This section determines, by calculation with LDA in VASP 6.6.1, the pressure that gives Sc3GaO6 (R3) an effective electron mass of 1.848 mₑ to within 0.009 mₑ. At settings other than 0, 4, 8 and 12 GPa, no runs could be done.

The search begins at 12 GPa, where the result is 1.971 mₑ.

The first run was made at one end of the available range of settings, and its value was too high. Only settings on one side therefore remain, and the next run, at 4 GPa, gives 1.844 mₑ.

Since this value satisfies the tolerance, the search terminates after two runs.